This part of the report searches 12 crystals that contain lithium for one with a Fermi velocity of 12.7 ×10⁵ m/s, within 0.4 ×10⁵ m/s, and the Fermi velocity of each candidate is calculated in turn with PBE+D3(BJ) in CP2K 2026.2. The table below lists the known mean atomic mass of all the candidates.

<table>
<tr><th>candidate</th><th>mean atomic mass (u)</th></tr>
<tr><td>Ca2LiIn (Heusler)</td><td>50.5</td></tr>
<tr><td>Ca2LiGa (Heusler)</td><td>39.2</td></tr>
<tr><td>LiAg2 (P6/mmm)</td><td>74.2</td></tr>
<tr><td>LiCd2 (P6/mmm)</td><td>77.3</td></tr>
<tr><td>LiMg (WC type)</td><td>15.6</td></tr>
<tr><td>LiPb (CsCl type)</td><td>107.1</td></tr>
<tr><td>Li3Ag (I4/mmm)</td><td>32.2</td></tr>
<tr><td>Ca2LiTl (Heusler)</td><td>72.9</td></tr>
<tr><td>LiInAg2 (Heusler)</td><td>84.4</td></tr>
<tr><td>LiAu2 (P6/mmm)</td><td>133.6</td></tr>
<tr><td>LiZn (Fd-3m)</td><td>36.2</td></tr>
<tr><td>LiMgSn (half-Heusler)</td><td>50.0</td></tr>
</table>

Earlier results for crystals that contain lithium show that those with a higher mean atomic mass mostly also have a higher Fermi velocity, and this trend was used to guide the choice of candidates. The first calculation was done for LiPb, and the result is 14.7 ×10⁵ m/s. Because the last result is too high, LiInAg2 was taken next, as its mean atomic mass of 84.4 u is lower, and the calculation gives 12.7 ×10⁵ m/s. Since this result lies within the tolerance, this crystal is the one being looked for, and the search was complete after two runs.